Using SIESTA 5.4.2 with vdW-DF-C09, we search for the biaxial strain in the (001) plane at which MgZn2O3 (I-4m2) reaches a strain normal to the plane of 3.7 %, within 0.4 %. Calculations are available only at the following settings: -2.4, -1.2, +1.2 and +2.4 %.

The search begins at +1.2 %, where the result is -2.1 %.

The value so far is too low. Since a crystal that is stretched in a plane usually gets thinner across it, the next setting should lie on the side this indicates, so we try -1.2 %. It gives 1.9 %.

If we draw a straight line through the last two results, it meets the target near -2.3 %. We run at -2.4 %, the closest setting available, and obtain 3.6 %.

This is within the tolerance of the target, so the search ends here.